This study addressed the strain along [110] under uniaxial stress required for a mean nearest-neighbour distance of 2.665 Å in AlSb (zinc blende), within 0.001 Å. The mean nearest-neighbour distance was calculated with rSCAN using VASP. Only the settings -3, -1.5, 0, +1.5 and +3 % were available for the calculations.

At 0 %, the initial run resulted in 2.677 Å.

It is known that stretching a crystal usually moves its atoms apart. As the current value was too high, −1.5 % was tried next and yielded 2.665 Å.

The result was accordingly accepted as matching the target of 2.665 Å, and the search was stopped.